# The electron affinity of films with (100) faces and the search for a set value

The task: find, among 9 films with (100) faces, one with an electron affinity of 3.781 eV, to within 0.100 eV. Each candidate is calculated separately with r2SCAN in VASP. These calculations start from structures relaxed with PBEsol.

We already know the band gap of every candidate from earlier calculations. Here they are.

| candidate | crystal structure | film | band gap (eV) |
|---|---|---|---|
| SnSiO4(100) | Pmn2_1 | 8.9 Å | 0.97 |
| BaSrTiO4(100) | I4mm | 9.8 Å | 2.07 |
| La2Si3N4O3(100) | P-42_1m | 3.9 Å | 3.17 |
| GaIn4Sb5(100) | Imm2 | 4.6 Å | 1.27 |
| MgHg2Te2S(100) | Imm2 | 8.9 Å | 0.89 |
| Si5C(100) | I-4m2 | 5.3 Å, H-capped | 0.44 |
| CdCu2GeSe4(100) | I-42m | 14.3 Å | 0.87 |
| Si3C(100) | Pmn2_1 | 6.7 Å | 0.21 |
| Si3Sn(100) | Pmma | 5.9 Å, H-capped | 1.47 |

Among films with (100) faces, earlier results link band gap and electron affinity: those with a larger band gap mostly have a smaller electron affinity. This helps us pick. For Si3Sn(100), the first candidate, the electron affinity is 3.468 eV. Below the target. Next candidate: GaIn4Sb5(100), with a smaller band gap of 1.27 eV. Result: 3.710 eV. This is the crystal we wanted. It took two runs.